Sought: which of 10 crystals of space group P3m1 has a volume per atom of 23.279 Å³, within 0.500 Å³. The volume per atom is calculated with rev-vdW-DF2 in VASP, one candidate at a time.

Each candidate's mean atomic mass is known from the start. The values are as follows.

```
candidate     mean atomic mass (u)
TaSnSe2S2                       87
MnGeBi2Te5                     132
TiVSe3S                         61
Ca3SnI8                        105
Ge2Sn3C                         86
TiNbSeS3                        53
W3MoSeS7                        79
ZrMoSn2Se4S4                    72
Si2SnC3                         35
TaWMo2Te8                      131
```

Earlier results for crystals of space group P3m1 show that those with a higher mean atomic mass mostly have a larger volume per atom. This was used to guide the choice. The search starts with Ca3SnI8, for which a volume per atom of 40.260 Å³ is obtained. The result is too high, so a crystal with a lower mean atomic mass is taken next: Si2SnC3, with 35 u. It gives 12.676 Å³. Linear estimate: a mean atomic mass of about 62 u. Nearest remaining candidate: TiVSe3S, at 61 u. Result: 19.945 Å³. A straight line through the last two results puts the target at a mean atomic mass of about 73 u. Of those left, ZrMoSn2Se4S4 comes nearest (72 u) and gives 23.277 Å³. The target of 23.279 Å³ is met by this crystal. The search is complete after four runs.